A screen of films with (110) faces for a chosen minimum direct gap

This search asks which of 10 films with (110) faces reaches a minimum direct gap of 1.72 eV, within 0.10 eV. The minimum direct gap is computed for a single candidate at each step, with PBEsol in the unnamed plane-wave code. Earlier work has given us the mean nearest-neighbour distance for all candidates, shown in the following table.

```
candidate        crystal structure                     film  mean nearest-neighbour distance (Å)
Mg2V2O7(110)                  C2/m                   10.1 Å                               1.7674
NaPN2(110)                   I-42d                   10.5 Å                               1.8040
ZrPtSn2Te8(110)                  –  11 Å, Zr at the surface                               2.7471
SiO2(110)                   rutile                   14.8 Å                               1.7407
Ca2Ge3O8(110)                 C2/m                    5.1 Å                               1.8449
HfO2(110)                        –   11 Å, O at the surface                               2.0375
TaAgS3(110)                   Cmcm                    6.5 Å                               2.4099
SnSiO4(110)                 C222_1                   10.2 Å                               1.6949
MgO(110)                         –  12 Å, Mg at the surface                               2.0521
HfSiO4(110)               I4_1/amd                    4.7 Å                               1.7267
```

Earlier results give us a hint for films with (110) faces. Those whose mean nearest-neighbour distance is larger mostly have a minimum direct gap that is smaller, so we pick candidates with that in mind. For HfO2(110), the first candidate, we obtain 4.00 eV. We need to come down, so we try a larger mean nearest-neighbour distance: ZrPtSn2Te8(110) at 2.7471 Å, which gives 0.26 eV. A linear estimate from the last two results points to a mean nearest-neighbour distance near 2.4701 Å. Among those left, TaAgS3(110) is closest with 2.4099 Å, and its result is 0.52 eV. Since the result is below the target, we pick a crystal with a smaller mean nearest-neighbour distance, namely MgO(110) (2.0521 Å). It gives 2.15 eV. This search ends without a hit. The guiding rule, together with the four runs made, suggests a mean nearest-neighbour distance somewhere from 2.0521 Å to 2.4099 Å, yet every candidate left to try sits outside that range. The nearest value came from MgO(110), at 2.15 eV.